# Screening of crystals that contain indium for a given minimum direct gap

Which of 14 crystals that contain indium has a minimum direct gap of 1.9 eV, within 0.1 eV? Candidates are run in turn with PBEsol in GPAW 26.7.0. Relaxation of the structures had been done separately with r2SCAN.

For guidance, the mean atomic mass of each candidate is known and tabulated here.

```
candidate          mean atomic mass (u)
InTlTe2 (I4/mcm)                 143.60
InI (Cmcm)                       120.86
AlGaIn2O6 (Cm)                    42.23
AlGaIn2As4 (Cm)                   78.25
AlInO3 (R-3)                      37.96
Al3InP4 (Pm)                      39.96
Al2InSbAs2 (Imm2)                 73.40
Al3InN4 (Pm)                      31.47
AlGa2InO6 (R3)                    37.72
GaInP2 (Pmn2_1)                   61.62
AlGaIn2N4 (Cm)                    47.80
AlGaIn2P4 (Cm)                    56.28
AlIn3N4 (Cm)                      53.43
Zn2InCuS4 (I-42m)                 54.67
```

Guiding rule, from earlier results for crystals that contain indium: the mean atomic mass and the minimum direct gap mostly move in opposite directions, so a higher mean atomic mass points to a smaller minimum direct gap.

The first candidate is InI. Its minimum direct gap comes out as 1.2 eV.

Below target. The next candidate, AlGaIn2As4, has a lower mean atomic mass of 78.25 u and returns 0.2 eV.

AlGaIn2As4 deviates from the expected trend: its value moved away from the target. Mean atomic mass alone does not determine the outcome. Continuing. Since the result is below target, AlGa2InO6 is chosen for its lower mean atomic mass of 37.72 u. It gives 2.8 eV.

By a linear estimate the target corresponds to a mean atomic mass of about 51.75 u. The nearest remaining candidate, AlIn3N4 (53.43 u), gives 0.4 eV.

A straight line through the two latest points meets the target near a mean atomic mass of 43.61 u, so AlGaIn2O6 (42.23 u) is chosen. Result: 1.9 eV.

That matches the target of 1.9 eV, so this crystal is the one sought. The search is complete after five runs.